Task: find the biaxial strain in the (001) plane at which the mean nearest-neighbour distance of LiAl (Fd-3m) reached 2.7531 Å, within 0.0020 Å. Calculations were run with PET-OMat-S in UPET 0.3.1. Only the settings -2, -1, 0, +1 and +2 % were available for runs.

Started at 0 %. Result: 2.7447 Å. The value so far was too low. Since stretching a crystal usually moves its atoms apart, the next run used +2 %, on the side this pointed to, and gave 2.7625 Å. A straight line through the last two runs reached the target at about +0.9 %. The nearest available setting was +1 %, which gave 2.7529 Å. That met the target within the tolerance. The search was closed after three runs.